## Screening crystals of space group Imm2 for a target formation energy

The aim is to find, among 11 crystals of space group Imm2, a crystal whose formation energy is -2.40 eV/atom to within 0.06 eV/atom. Candidates are calculated one after another using PBEsol in VASP.

The table below lists the volume per atom of each candidate, taken from previous calculations.

| candidate | volume per atom (Å³) |
|---|---|
| Si3Sn2C | 20.1 |
| Si3Ge2Sn | 23.1 |
| SiGe3Sn2 | 26.0 |
| AlB4AsP4 | 13.4 |
| Ti2Al2CN | 12.2 |
| MgAl2Ga2CdO8 | 10.5 |
| AlGa4AsP4 | 20.6 |
| HfTi7N4 | 12.4 |
| Si9Ge | 20.3 |
| MgCdHg3Se5 | 28.3 |
| Al5SbAs2P2 | 23.0 |

Among crystals of space group Imm2, a larger volume per atom has in earlier results mostly gone together with a higher formation energy. The search makes use of this tendency. For the first candidate, Si3Sn2C, the formation energy comes out as 0.44 eV/atom. The result is too high, so a crystal with a smaller volume per atom is taken next: MgAl2Ga2CdO8, with a volume per atom of 10.5 Å³. It gives -2.39 eV/atom. With this result inside the tolerance, the crystal is identified and the search stops.